### Finding a target elastic constant C33 among crystals of space group I4/mmm

The runs below search 13 crystals of space group I4/mmm for one whose elastic constant C33 is 327 GPa, allowing 10 GPa either way. Each run covers one candidate and uses MACE-MPA-0 in MACE. Previous calculations provide the volume per atom of each candidate. They are summarised in the table below.

| candidate | volume per atom (Å³) |
|---|---|
| Li2Ta2PbO7 | 12.453 |
| Hf2Ti2VN5 | 10.460 |
| La2AsO2 | 20.594 |
| TiMn4Al8 | 14.172 |
| Co2Cu2Ru | 12.040 |
| CsMn2B2 | 19.170 |
| Ru2Ge3 | 14.604 |
| YAlIn2N4 | 12.494 |
| TiNbSi4 | 16.489 |
| SrMnSi2 | 20.756 |
| HfW2N3 | 11.080 |
| SnPb4Se2S3 | 28.089 |
| Al2Ni | 13.290 |

Among crystals of space group I4/mmm, earlier results suggest that the elastic constant C33 mostly falls as the volume per atom rises. The search uses this to choose the next candidate.

TiNbSi4 is calculated first, with a result of 248 GPa. The last result is too low, so a crystal with a smaller volume per atom is next: Al2Ni, whose volume per atom is 13.290 Å³. It gives 196 GPa. With Al2Ni, the result went the wrong way. This shows that the volume per atom is not the only factor, and the search continues from here. To bring the result up, the search picks a crystal with a smaller volume per atom: Hf2Ti2VN5 (10.460 Å³). It gives 384 GPa. By a linear estimate from the last two results, the target corresponds to a volume per atom near 11.318 Å³. The closest remaining candidate is HfW2N3 (11.080 Å³), which yields 515 GPa. Contrary to the rule of thumb, HfW2N3 moved the result away from the target. The volume per atom alone does not decide the outcome, and the search goes on. To bring the result down, the search picks a crystal with a larger volume per atom: YAlIn2N4 (12.494 Å³). It gives 331 GPa. With this result the search is complete. It took five runs in total.